Finding a target Young's modulus among crystals that contain magnesium

Among 16 crystals that contain magnesium, one with a Young's modulus of 180.6 GPa, within 6.0 GPa, was sought. Each candidate was calculated in turn with PBE in VASP. Values of the mean nearest-neighbour distance were available from earlier calculations for all candidates. They are collected in the table below.

```
candidate,structure,mean nearest-neighbour distance (Å)
MgZn4O5,R-3m,2.154
MgGa2O4,spinel,2.001
MgGa2O4,R3m,1.957
Mg4TeSe3,P-43m,2.634
Mg3ZnO4,P-43m,1.992
Mg2TeSe,P4/nmm,2.739
MgCd2HgSe4,Pmm2,2.645
Mg2CdPCl3,P4/mmm,2.619
MgNi3C,Pm-3m,2.068
Mg3ZnSe4,Cm,2.540
Mg7Nb,Fm-3m,3.107
Mg2ZnCdO4,R3m,2.174
Mg6Te3Se2S,P-62m,2.791
Mg2Zn3CdSe3S3,P31m,2.464
LiMgOs2O6,R32,1.959
MgSe,zinc blende,2.595
```

Earlier results for crystals that contain magnesium showed that those with a larger mean nearest-neighbour distance mostly had a lower Young's modulus. This guided the choice of candidates.

First, Mg6Te3Se2S was calculated, giving 61.0 GPa. Being too low, this pointed to a crystal with a smaller mean nearest-neighbour distance. The choice was MgZn4O5, with 2.154 Å, and it gave 178.0 GPa. The value was within the tolerance, so this crystal was taken as the result of the search.